Among 10 crystals of space group Cmcm, a crystal with a volume per atom of 14.3 Å³, within 1.0 Å³, was sought by calculating the volume per atom of one candidate after another with WC in SIESTA.

The candidates are listed below together with their known mean atomic masses.

```
candidate,mean atomic mass (u)
TlCdI3,139
Ga2O3,37
SrPb,147
CaSn,79
CaCuSeO,50
K2AgP,54
K2AuP,77
NiB,35
KAuS,89
K2CuP,43
```

For crystals of space group Cmcm, earlier calculations indicate that the volume per atom is mostly larger where the mean atomic mass is higher. The search made use of this.

A calculation for NiB, the first candidate, yields 7.9 Å³.

As the value is below the target, K2AgP is chosen next for its higher mean atomic mass of 54 u, and it gives 27.6 Å³.

From the last two results, a linear estimate points to a mean atomic mass of about 41 u. Among the crystals not yet calculated, K2CuP lies nearest, at 43 u, and gives 25.4 Å³.

The value being too high, the search turns to Ga2O3, which has a lower mean atomic mass (37 u). Its calculated value is 9.4 Å³.

The search ended without a match. Taken together, the results and the rule that guided the search place the sought crystal at a mean atomic mass between 37 u and 43 u, yet none of the remaining candidates falls within that interval. The closest value obtained was that of Ga2O3, at 9.4 Å³.